**Matching the density of VBiSe4 (Cm) to a target value through the pressure**

The pressure at which the density of VBiSe4 (Cm) reaches 7.06 g/cm³, within 0.01 g/cm³, is sought by calculations with PBE+D3(BJ) in GPAW 26.7.0. No settings other than 0, 0.5, 1 and 2 GPa were considered in the runs.

Starting at 0.5 GPa, a value of 6.98 g/cm³ is obtained. It is known that pressure raises the density. As the current value is too low, 2 GPa is run next and gives 7.19 g/cm³. Linear estimation from the last two results gives about 1.07 GPa. At 1 GPa, the nearest setting available, 7.06 g/cm³ is obtained. This result lies within the tolerance, so no further runs are made.